Finding the biaxial strain in the (001) plane at which ZrHf2TiO8 (C2/m) reaches a target density

The task is to bring the density of ZrHf2TiO8 (C2/m) to 7.08 g/cm³, within 0.01 g/cm³, by changing the biaxial strain in the (001) plane. Each run is a PBE calculation in VASP. We can only run the calculation at -2.25, -1.5, -0.75 and 0 %. No other settings are available.

We begin with 0 % and obtain 7.04 g/cm³. The last run gives a value that is too low. The next setting follows from the fact that stretching a crystal usually lowers its density. It is −1.5 %, and it gives 7.13 g/cm³. By a straight line through the last two runs, the target lies near −0.67 %. The nearest setting is −0.75 %. It yields 7.08 g/cm³. This is close enough to 7.08 g/cm³. The search ends after three runs.